**Worked example: which of the crystals of three elements has the wanted volume per atom**

The task is to find, among 13 crystals of three elements, a crystal with a volume per atom of 20.5 Å³, within 0.4 Å³. The volume per atom is computed for one candidate after another, using PBE in Quantum ESPRESSO. The mean atomic mass of each candidate is already known. It is listed below.

| candidate | mean atomic mass (u) |
|---|---|
| Ga4BiAs3 (P-4m2) | 89 |
| ScRu3C (Pm-3m) | 72 |
| ReWO6 (P4/mmm) | 58 |
| Pt4SiGe3 (Pm) | 128 |
| Ti4TaC5 (R-3m) | 43 |
| Li2AlAg (F-43m) | 37 |
| Al3BN4 (P-43m) | 18 |
| TiCrSe3 (R3c) | 67 |
| WMo2N3 (C2/m) | 70 |
| MgZn3O4 (P-43m) | 36 |
| MnNi2Sn (Heusler) | 73 |
| ZrSiO4 (Cmmm) | 31 |
| Mn2TeS (C2/m) | 67 |

Earlier results for crystals of three elements show a trend. Those with a higher mean atomic mass mostly have a larger volume per atom. We use this to guide the choice.

The search begins with ZrSiO4, which gives 10.5 Å³. That value is too low. A higher mean atomic mass should help, so we try Ga4BiAs3 (89 u). The result is 26.0 Å³. The result exceeds the target. The next candidate should have a lower mean atomic mass. We take TiCrSe3, whose mean atomic mass is 67 u, and obtain 20.2 Å³. This is within the tolerance. So this crystal is the one we were looking for.